Using VASP 6.6.1 with PBEsol, we search for the thickness of a film with (11-20) faces that brings the surface energy of AlGaAsN (P3m1) to 0.47 J/m² within 0.03 J/m². The accessible settings are restricted to 5.3, 7, 8.8 and 10.6 Å.

We begin at 8.8 Å and obtain 0.02 J/m².
This is too low, and one run does not show the direction, so a second run follows at 7 Å. It gives 0.11 J/m².
Moving further in the same direction, to 5.3 Å, yields 0.46 J/m².
This satisfies the tolerance, and the search is complete after three runs.

Runs are summarized below in the sequence in which they were carried out.

\begin{tabular}{lr}
\hline
thickness (Å) & surface energy (J/m²) \\
\hline
8.8 & 0.02 \\
7 & 0.11 \\
5.3 & 0.46 \\
\hline
\end{tabular}